Tuning the biaxial strain in the (100) plane to reach a chosen volume per atom for Ba2CrCuF8 (Fmmm)

The exercise asked at which biaxial strain in the (100) plane the volume per atom of Ba2CrCuF8 (Fmmm) reached 17.285 Å³, within 0.030 Å³. Calculations with PET-OMat-S in UPET were used to answer it. Runs could be carried out only at -1.5, -0.75, 0, +0.75 and +1.5 %, so the search was restricted to these settings.

Starting at 0 %, we found 17.398 Å³.

Given a value that was too high, and given that stretching a crystal usually gives it more volume, the search moved to -0.75 %. The calculation returned 17.278 Å³.

The value was within the tolerance of the target, which ended the search.